**Finding the biaxial strain in the (0001) plane that gives ZrHf2S6 (R-3) a chosen band gap**

For ZrHf2S6 (R-3) I look for the biaxial strain in the (0001) plane at which the band gap comes to 0.928 eV, within 0.006 eV, using PBE calculations in CP2K. For the structures I relied on a prior relaxation with PBE+D3(BJ), a separate method from the one behind these numbers. The runs I have available cover 0, +0.75, +1.5 and +2.25 % and nothing in between.

At 0 % I obtain 0.819 eV. Since the first run sat at the edge of the range and fell short, I can only move in one direction. I take +0.75 % and obtain 0.859 eV.

If the value changed linearly, the target would be reached at about +2.04 %. The closest available setting is +2.25 %. It gives 0.931 eV. At +2.25 %, with 0.931 eV, the target of 0.928 eV is met after three runs.